Using r2SCAN in VASP 6.6.1, we went through 10 crystals that contain arsenic one candidate at a time, looking for one with a band gap of 1.469 eV, within 0.060 eV. Structural relaxation was carried out separately, with PBEsol, ahead of these calculations. The mean atomic mass of each candidate is already available, as the following table shows.

```
candidate      structure  mean atomic mass (u)
Cu8Sb3As            P4mm                 79.05
SrPd2As2          P4/nmm                 90.06
Ag3AsO3              R3c                 63.79
CuAs2O4         P4_2/mbc                 39.63
Al2GaBAs4           P3m1                 54.27
Nb4AsP3               Cc                 67.43
AlIn2AsP2             Cm                 65.58
Ga2In4SbAs2P3         Cm                 80.27
CdAgAsO4            Cmcm                 51.31
Ga2In3AsP4          Imm2                 68.27
```

We are guided by earlier results for crystals that contain arsenic, in which a higher mean atomic mass mostly came with a smaller band gap.

1. We begin with Ag3AsO3, whose band gap comes out at 2.237 eV.
2. Being above the target, this calls for a candidate with a higher mean atomic mass. Ga2In4SbAs2P3, at 80.27 u, gives 0.223 eV.
3. Drawing a straight line through the last two points, we expect the target at a mean atomic mass of roughly 70.07 u. Ga2In3AsP4, at 68.27 u, is the nearest of those remaining and gives 1.024 eV.
4. The last two results, joined by a straight line, suggest a mean atomic mass of about 61.60 u. Among the remaining crystals, AlIn2AsP2 with 65.58 u is closest. Its result is 1.451 eV.

The result falls within the tolerance, so this is the crystal the search was after.